### Finding the pressure at which BaZrAl2O6 (R32) reaches a chosen band gap

This part asks at which pressure the band gap of BaZrAl2O6 (R32) comes to 4.986 eV, with a tolerance of 0.004 eV. To answer this, calculations were run with HSE06@PBE in GPAW 26.7.0. The crystal structures used here had been relaxed beforehand with a different method, PBE. It should be kept in mind that runs are possible only at 0, 4, 8 and 12 GPa.

At 0 GPa, the first calculation gives 4.955 eV. Since the first result was too low and it came from the setting at the very end of the range, the search had to move in the only direction left. This led to 4 GPa, which gave 4.989 eV. With this value inside the tolerance, the search is finished.